Searching crystals of space group C222 for a target volume per atom

We look for a crystal with a volume per atom of 10.02 Å³, give or take 0.50 Å³, among 14 crystals of space group C222. The volume per atom is computed for one candidate after another, with r2SCAN in VASP.

We already have the mean atomic mass for all candidates, as listed below.

| candidate | mean atomic mass (u) |
|---|---|
| Hf3TaSi8 | 78.42 |
| Hf3TiO8 | 59.28 |
| AuPdSn8 | 125.31 |
| Zr2HfGeO8 | 46.80 |
| Ga4B2SbAsP4 | 51.76 |
| Al8CoCu3 | 38.79 |
| TiTa3Si8 | 67.95 |
| Zr2HfSnO8 | 50.64 |
| YNb2V4Sn6 | 91.60 |
| Zr2HfSiO8 | 43.08 |
| ZnBe2H6 | 9.94 |
| ZrHfGe2Se8 | 87.23 |
| CdHg3As8 | 109.46 |
| Hf3NbSi8 | 71.09 |

In earlier results for crystals of space group C222, the ones whose mean atomic mass is higher mostly have a volume per atom that is larger, so the mean atomic mass is a useful guide here.

The first candidate is AuPdSn8, and its volume per atom comes out as 24.68 Å³.

The value lies above the target, and Zr2HfGeO8, whose mean atomic mass of 46.80 u is lower, is tried next. The result is 13.22 Å³.

Being too high, this points towards a lower mean atomic mass. The candidate Al8CoCu3, with a mean atomic mass of 38.79 u, gives 14.08 Å³.

With Al8CoCu3, the result went the wrong way despite the rule of thumb. The mean atomic mass is not the whole story, but we continue. Being too high, this points towards a lower mean atomic mass. The candidate ZnBe2H6, with a mean atomic mass of 9.94 u, gives 9.96 Å³.

That fits the target of 10.02 Å³, so this crystal is the answer.